At which biaxial strain in the (001) plane does the volume per atom of GdInPt4 (F-43m) reach 18.783 Å³, to within 0.009 Å³? Calculations with CHGNet 0.3.0 in the chgnet package are used to find out. The choice of settings is limited to -0.75, 0, +0.75 and +1.5 %, and no further values can be calculated.

The first run, at 0 %, gives 18.833 Å³. So far the result is too high. Given that stretching a crystal usually gives it more volume, the setting on the side indicated is −0.75 %, and it yields 18.781 Å³. Since this is close enough to 18.783 Å³, the search ends at this point.